### Screening crystals of two elements for a target minimum direct gap

This section reports on a search among 12 crystals of two elements for one with a minimum direct gap of 1.0 eV, with a tolerance of 0.1 eV. Each candidate is calculated in turn with PBE+U in Elk. All calculations start from structures that had previously been relaxed with PBE. The table below gives the known mean atomic mass for every candidate.

```
candidate           mean atomic mass (u)
CdF2 (fluorite)                    50.14
MgS (zinc blende)                  28.18
CdS (zinc blende)                  72.23
HgF2 (fluorite)                    79.53
ZnF2 (fluorite)                    34.46
ZnO (zinc blende)                  40.69
ZnS (wurtzite)                     48.72
ZnSe (zinc blende)                 72.18
SnO2 (rutile)                      50.24
ZnTe (zinc blende)                 96.49
CaF2 (fluorite)                    26.02
ZnTe (wurtzite)                    96.49
```

Earlier results for crystals of two elements show that those with a higher mean atomic mass mostly have a smaller minimum direct gap, and this guides the choice of candidates.

The first candidate is ZnS, whose minimum direct gap comes out as 2.4 eV.

Because the result is too high, a candidate with a higher mean atomic mass followed, namely ZnSe with 72.18 u. The calculated value is 1.4 eV.

Joining the last two results by a straight line gives a mean atomic mass of about 81.56 u for the target. Among those left, HgF2 (79.53 u) is nearest, and its result was 0.9 eV.

This identifies the crystal sought, and no further candidates need to be examined.